## Search for a target minimum direct gap among crystals that contain silicon

The minimum direct gap of 15 crystals that contain silicon is calculated one candidate after another with TPSS in VASP, until one is within 0.2 eV of 5.9 eV. Structural relaxation had been carried out beforehand with PBEsol.

Known values of mean atomic mass for each candidate are given in the table.

```
candidate     structure  mean atomic mass (u)
ZrSiO4             P2_1                 30.55
MgSiN2           Pna2_1                 20.10
SnSiO3              R-3                 38.96
Mg2SiO4            Pbam                 20.10
Si3GeO8              P3                 23.74
HfSi2SnO8            Pm                 40.11
Si2GeSnO8            Pm                 31.29
Si3GeO8              C2                 23.74
Si5Ge3             P3m1                 44.79
HfSiC2             P3m1                 57.65
Si4Ge              R-3m                 36.99
SiO2               C2/m                 20.03
Mg2Zn2SiGeO8         Cm                 29.15
Si3N4            P6_3/m                 20.04
Si4GeC5            P3m1                 24.50
```

Earlier results for crystals that contain silicon show that those with a higher mean atomic mass mostly have a smaller minimum direct gap. This was used to guide the choice.

Starting with Si4GeC5, the calculated minimum direct gap is 2.7 eV.

The value is under the target. Next is SiO2, whose mean atomic mass is lower, at 20.03 u. The result is 6.0 eV.

Since the result agrees with 5.9 eV, this crystal is the one that was looked for.